We determine the pressure at which the mean nearest-neighbour distance of AlIn2SbAs2 (P3m1) reaches 2.6123 Å within 0.0060 Å, using PBE calculations in CP2K 2026.2. The accessible settings are limited to 0, 2, 4 and 6 GPa.

We start at 0 GPa and obtain 2.6250 Å. Physical reasoning sets the next step: pressure usually brings the atoms closer together. As the value is too high, the search continues at 2 GPa and obtains 2.5940 Å. Between the adjacent settings 0 GPa and 2 GPa, the results enclose the target of 2.6123 Å. Neither lies within the tolerance, however. The best available setting is 0 GPa, giving 2.6250 Å. A linear estimate puts the target at roughly 0.8 GPa.